The question is at which share of Ga replaced by Al the mean nearest-neighbour distance of Ga2PN (Cm) reaches 2.065 Å, within 0.002 Å. It is answered by r2SCAN calculations in VASP. Only the settings 0, 37.5, 62.5, 87.5 and 100 % can be used for the runs.

A starting run at 100 % yields 2.019 Å. Too low a value was returned by the first run, made at an extreme setting. This left settings on a single side, of which 87.5 % was taken next. It gave 2.024 Å. Since the last step was in the right direction but too small, 62.5 % is calculated next, yielding 2.032 Å. The last step went the right way but not far enough, so 37.5 % is tried next. It gives 2.041 Å. The value moved toward the target without reaching it. Going further, to 0 %, gives 2.064 Å. Since the tolerance is satisfied, the search stops at this point, after five runs.